Calculations with r2SCAN in the unnamed plane-wave code seek the biaxial strain in the (001) plane at which the volume per atom of Hf4N3 (I4/mmm) equals 13.24 Å³, within 0.02 Å³. Calculations are available only at -1, -0.5, 0, +0.5 and +1 %.

A first calculation at −0.5 % yields 13.15 Å³. The last result was too low. In general, stretching a crystal usually gives it more volume. This led to +0.5 % as the next setting, with a result of 13.32 Å³. By a linear estimate, the target lies at about +0.03 %. The run is made at 0 %, the nearest possible setting. It yields 13.23 Å³. This is within the tolerance, and the search ended.

The runs are collected in the table below. They are listed in the order in which they were carried out.

```
strain (%)  volume per atom (Å³)
−0.5                       13.15
0.5                        13.32
0                          13.23
```